Finding a crystal with a set density of states near the Fermi level among crystals of space group C2/m

Among 11 crystals of space group C2/m, one with a density of states near the Fermi level of 0.771 states/eV per atom is sought. The tolerance is 0.040 states/eV per atom. Calculations use vdW-DF-C09 in SIESTA and cover one candidate per run. The geometries come from a prior relaxation with PBEsol.

The following table gives each candidate with its mean atomic mass, known beforehand.

```
candidate   mean atomic mass (u)
NbAl6W                      54.8
Co7Cu                       59.5
InCo2Sb                     88.6
Zr2ZnAl2Ni                  60.1
MoP2                        52.6
Cr2CoSe4                    68.4
TiAl6W                      49.2
TaAl6W                      65.8
Fe4Ni3Pt                    74.3
NiAu                       127.8
Pd2Pt3                     159.6
```

Earlier results cover crystals of space group C2/m. Within this group, the density of states near the Fermi level is mostly higher when the mean atomic mass is higher. This trend guides the next choice.

First, Pd2Pt3 is tried. Its density of states near the Fermi level is 1.779 states/eV per atom.

The value lies above the target. So the next candidate should have a lower mean atomic mass. Fe4Ni3Pt is chosen, at 74.3 u. Its result is 0.611 states/eV per atom.

A linear estimate from the last two results gives a mean atomic mass of about 86.0 u. The closest remaining candidate is InCo2Sb, with 88.6 u. Its result is 0.769 states/eV per atom.

This is the crystal looked for. The search concludes.